The aim was to find the share of Ti replaced by Ge at which Ti2N2O (Cmc2_1) has a volume per atom of 16.24 Å³, to within 0.10 Å³, using MACE-MPA-0 calculations in MACE 0.3.16. Calculations are available only at 0, 25, 50, 75 and 100 %, so the answer is limited to these settings.

We started at 0 %, which gives 16.85 Å³.

With the first run at an extreme setting giving too high a value, there was only one way to go, and 25 % was run next, giving 16.25 Å³.

The result falls within the tolerance, so no further runs are needed. In total the search took two runs.